We want the pressure at which NaInSe2 (R-3m) has a volume per atom of 22.410 Å³, to within 0.200 Å³, and we find it with PET-OMAD-S calculations in UPET. Runs are possible at 0, 1, 2 and 4 GPa, and at no other settings.

At 0 GPa, the first calculation comes out at 23.831 Å³. With the current value too high, we can use a simple physical fact. Pressure lowers the volume per atom. Following this, the search moves to 1 GPa and obtains 23.252 Å³. On a straight line through the last two points, the target sits at about 2.5 GPa. The closest setting available is 2 GPa, with a result of 22.764 Å³. That was a step the right way, but not a big enough one. At 4 GPa, further along, the result is 21.932 Å³. Neither 2 GPa nor 4 GPa works. These neighbouring settings give results on either side of the target of 22.410 Å³, but both fall outside the tolerance. The best we can do is 2 GPa, which gives 22.764 Å³, while a straight line between the two results crosses the target at about 2.9 GPa.